Among 11 single layers, one with an ionisation energy of 8.32 eV, within 0.10 eV, is wanted. The calculations are done with LDA in VASP, candidate by candidate.

Earlier calculations give the band gap for every candidate, as shown in the following table.

```json
[
  {"candidate": "CuI", "band gap (eV)": 2.08},
  {"candidate": "PtS2", "band gap (eV)": 1.76},
  {"candidate": "ZrHfSeS3", "band gap (eV)": 0.55},
  {"candidate": "BAs", "band gap (eV)": 0.72},
  {"candidate": "ZrHfPtS6", "band gap (eV)": 1.24},
  {"candidate": "WO2", "band gap (eV)": 1.42},
  {"candidate": "ZrO2", "band gap (eV)": 4.48},
  {"candidate": "GeS", "band gap (eV)": 1.19},
  {"candidate": "MgCl2", "band gap (eV)": 6.05},
  {"candidate": "MoO3", "band gap (eV)": 1.50},
  {"candidate": "Bi2S3", "band gap (eV)": 0.98}
]
```

We can narrow the search with a trend seen in earlier results for single layers: those with a larger band gap mostly also have a higher ionisation energy.

1. A first calculation for GeS gives 4.68 eV.
2. The value falls short of the target, so we go to a larger band gap. For MgCl2 (band gap 6.05 eV), the result is 8.33 eV.

The search ends here, as this crystal matches what we were looking for.